Using HSE06 in VASP 6.6.1, we look for the thickness of a hydrogen-capped film with (110) faces at which SiC (zinc blende) has a band gap of 3.4 eV, give or take 0.1 eV. For the structures, we relied on a prior relaxation with PBE. We can only run the calculation at 6.2, 9.3, 12.4 and 15.5 Å.

The first run, at 9.3 Å, gives 3.0 eV.

We are below the target but do not yet know which way to go, so we also run at 15.5 Å. That gives 2.6 eV.

The direction was wrong. A run on the other side at 6.2 Å gives 3.4 eV.

That is inside the tolerance for a target of 3.4 eV, so we stop after three runs.

To keep things easy to follow, all runs are collected below in the order they were done.

```
thickness (Å)  band gap (eV)
9.3                      3.0
15.5                     2.6
6.2                      3.4
```